At which pressure does CrSb (NiAs type) have a net spin moment per atom of 1.18 μB? Tolerance 0.01 μB. Runs use PBEsol in the unnamed plane-wave code. The available settings are 0, 5, 10 and 15 GPa. Nothing in between can be run.

Started at 0 GPa. Result: 1.30 μB. Too high at the first run, which sat at the edge of the settings. So we can only go one way. The next run uses 10 GPa. Result: 1.18 μB. This is within the tolerance of the target. The search ends.